**Search over share of N replaced by As for a chosen mean nearest-neighbour distance of ScAlIn4N6 (P3m1)**

The task is to find the share of N replaced by As at which the mean nearest-neighbour distance of ScAlIn4N6 (P3m1) reaches 2.12 Å, within 0.03 Å. Calculations with PBEsol in the unnamed code answer this. Calculations are available only at 0, 33.3, 66.7, 83.3 and 100 %.

The first run is at 100 %. It gives 2.58 Å. The first run used an extreme setting. Its value was too high. Only settings on one side remain. The next run uses 66.7 %. It gives 2.31 Å.

A linear estimate gives about 43 %. The run is made at 33.3 %, as close as the settings allow. The result is 2.21 Å. A straight line through the last two runs reaches the target at about 3 %. The nearest available setting is 0 %. It gives 2.07 Å. The target is 2.12 Å. It lies between the results of 0 % and 33.3 %, which are next to each other. Neither is close enough. The best available setting is 0 %, giving 2.07 Å. Interpolating between the two gives about 12 %.